Calculations with MACE-MPA-0, run in MACE, were used to find the biaxial strain in the (100) plane that brings the density of Sr2ZrRuO6 (I4/m) to 5.833 g/cm³, allowing a deviation of 0.010 g/cm³. Calculations for this entry are available only at -2.4, -1.6, -0.8 and 0 %.

Starting at 0 %, the calculation gives 5.710 g/cm³. Given that stretching a crystal usually lowers its density, a result that is too low calls for a move toward -1.6 %. The run there gives 5.805 g/cm³. Taking a straight line through the previous two runs, the target falls at about -2.07 %, and the closest setting that can be used, -2.4 %, produces 5.854 g/cm³. Although -2.4 % and -1.6 % are adjacent settings whose results enclose the target of 5.833 g/cm³, neither falls within the tolerance, so the search finds no match. Of the two, -2.4 % comes closest at 5.854 g/cm³. A linear interpolation between them suggests the target would be reached near -2.06 %.

For reference, every run mentioned so far appears below, in the sequence in which it was performed.

| strain (%) | density (g/cm³) |
|---|---|
| 0 | 5.710 |
| -1.6 | 5.805 |
| -2.4 | 5.854 |